The pressure at which H5C7 (P2_1) attains a minimum direct gap of 2.705 eV, within 0.020 eV, is sought through calculations with r2SCAN+D3(BJ) in GPAW. The runs are restricted to 0, 1.5, 3 and 6 GPa.

A first calculation at 0 GPa yields 2.987 eV. A value above the target at the outermost setting leaves settings on one side only. The next, 1.5 GPa, yields 2.821 eV. By a straight line through the two latest runs, the target lies at about 2.5 GPa, so 3 GPa is next, giving 2.712 eV. As this lies within the tolerance, no further runs are needed. The search took three runs.